Which of 12 films with (001) faces has a surface energy of 1.61 J/m², within 0.05 J/m²? The surface energy is calculated with rigid-ion Morse in LAMMPS 22 Jul 2025, one candidate at a time.

From earlier calculations, each candidate has a known mean nearest-neighbour distance:

```
candidate,crystal structure,film,mean nearest-neighbour distance (Å)
MgSn2O5(001),Cmcm,10.2 Å,1.957
MgZnO2(001),I4_1/amd,10.6 Å,2.083
SrMgO2(001),Pnma,5.4 Å,2.063
Ti2GeSnO8(001),Immm,9.8 Å,1.881
Mg2ZnO3(001),C2/m,17.0 Å,2.059
ZnSnO3(001),C2/m,5.8 Å,1.954
Al4GeO8(001),C2/m,15.1 Å,1.749
BaO(001),rock salt,8.2 Å,2.751
MgTiO3(001),C2/m,5.9 Å,1.889
GdScO3(001),Pnma,10.9 Å,2.134
CoO(001),rock salt,8.4 Å,2.116
CaO(001),rock salt,14.2 Å,2.387
```

Guiding the choice is a trend from earlier results for films with (001) faces: those with a larger mean nearest-neighbour distance mostly have a lower surface energy.

1. For MgSn2O5(001), the first candidate, the surface energy is 1.99 J/m².
2. Since the result exceeds the target, GdScO3(001) follows, with a larger mean nearest-neighbour distance of 2.134 Å, and yields 1.45 J/m².
3. Linear estimate: a mean nearest-neighbour distance near 2.082 Å. The closest remaining candidate is MgZnO2(001) at 2.083 Å, which yields 1.06 J/m².
4. Against expectation, MgZnO2(001) lands further from the target. Clearly mean nearest-neighbour distance alone does not decide, and the search continues. With the value too low, Mg2ZnO3(001) is tried next for its smaller mean nearest-neighbour distance of 2.059 Å. Result: 1.58 J/m².

With a result matching 1.61 J/m², this crystal is the one looked for. It took four runs.